Matching a desired maximum zone-centre phonon frequency without LO shift within a set of crystals that contain strontium

Among 10 crystals that contain strontium, I looked for one with a maximum zone-centre phonon frequency without LO shift of 562.88 cm⁻¹ within 20.00 cm⁻¹, calculating the maximum zone-centre phonon frequency without LO shift with PET-OMat-S in UPET for one candidate at a time. The following table lists the mean atomic mass, already known for every candidate.

```
candidate,mean atomic mass (u)
Sr2MnCoO6 (P4/mmm),38.51
SrIrAs (P6_3/mmc),118.25
Sr2VPtO6 (P4/mmm),51.73
SrMn2Si2 (P4mm),50.73
SrAg2SnS4 (C2/m),68.79
Sr4Pb3 (I-43d),138.87
Sr2Zr2Bi3Cl3 (Amm2),109.10
Sr3Nb2S7 (C2/m),56.09
SrCaLi2H6 (P4/mmm),14.76
SrMnNO2 (P4/mmm),37.71
```

Earlier results for crystals that contain strontium show that those with a higher mean atomic mass mostly have a lower maximum zone-centre phonon frequency without LO shift. I used this trend to guide the choice of candidates. The first candidate was SrAg2SnS4, for which I obtained a maximum zone-centre phonon frequency without LO shift of 252.50 cm⁻¹. This is too low, so I turned to a crystal with a lower mean atomic mass: SrMnNO2, whose mean atomic mass is 37.71 u. It gave 554.40 cm⁻¹. This matches the target of 562.88 cm⁻¹ within the tolerance, so the search ended here after two runs.